We search 13 crystals of space group Pmm2 for a maximum zone-centre phonon frequency without LO shift of 310.88 cm⁻¹, allowing 6.00 cm⁻¹. The maximum zone-centre phonon frequency without LO shift of each candidate is computed separately with PET-OMat-S in UPET 0.3.1. For every candidate, the mean atomic mass is known beforehand and given below.

| candidate | mean atomic mass (u) |
|---|---|
| GaIn3SbP3 | 79 |
| Ga2In2SbAs2P | 84 |
| InNi6Bi | 84 |
| FeCoNi2B4 | 34 |
| ZrTi2NbSi4 | 49 |
| TaGaCd2As4 | 97 |
| MnCo2Ni | 58 |
| HfTi2MoSi4 | 60 |
| Nb4Zn3Al6Si3 | 51 |
| MgCdSeS | 62 |
| Fe2Co2Ni3Pd | 64 |
| FeCo6Pd | 64 |
| MnCo2Pt | 92 |

Among crystals of space group Pmm2, a higher mean atomic mass has mostly gone with a lower maximum zone-centre phonon frequency without LO shift in earlier results, and the search uses this as a guide.

1. The first candidate is TaGaCd2As4, and its maximum zone-centre phonon frequency without LO shift comes out as 247.04 cm⁻¹.
2. The result falls short of the target. We move to a lower mean atomic mass and take Ga2In2SbAs2P (84 u), which yields 300.33 cm⁻¹.
3. A linear estimate from the last two results gives a mean atomic mass of about 81 u. The closest remaining candidate is GaIn3SbP3, at 79 u, which yields 315.62 cm⁻¹.

The result is close enough to 310.88 cm⁻¹, and this crystal completes the search.